A search for a target transverse strain of Mg7Zn (P-6m2) by adjusting the strain along [1-100] under uniaxial stress

The question here is which strain along [1-100] under uniaxial stress brings the transverse strain of Mg7Zn (P-6m2) to 0.11 % within 0.02 %. It is answered with PBEsol calculations in VASP. At settings other than -1, -0.5, +0.5 and +1 %, no runs could be done.

The search begins at −1 %, and the result there is 0.22 %. Up to this point the value was too high. It is known that a crystal that is stretched in one direction usually shrinks across it, so the search moved to +0.5 % and obtained −0.11 %. The last two runs give a linear estimate of about −0.50 %. The nearest setting to this is −0.5 %, where the result is 0.11 %. The result lies close enough to 0.11 % to count as a match, and the search stopped here.